At which share of I replaced by Cl does CuI (zinc blende) attain a density of 4.960 g/cm³, within 0.080 g/cm³? r2SCAN calculations in VASP 6.6.1 address this. The accessible settings are limited to 0, 25, 50, 75 and 100 %.

Initially, at 100 %, the value is 4.280 g/cm³.

An initial calculation at the limit of the range gave a value below the target. Only settings in one direction are therefore left, and 75 % follows with 4.787 g/cm³.

Moving further in the same direction, we run at 50 % and obtain 5.193 g/cm³.

No setting meets the tolerance. The target of 4.960 g/cm³ lies between the results for the neighbouring settings 50 % and 75 %, yet neither is close enough. The closest is 75 %, with 4.787 g/cm³. A straight line between the two results reaches the target at about 64 %.

The complete sequence of calculations is summarized in the following table, in order of execution.

```
share replaced (%)	density (g/cm³)
100	4.280
75	4.787
50	5.193
```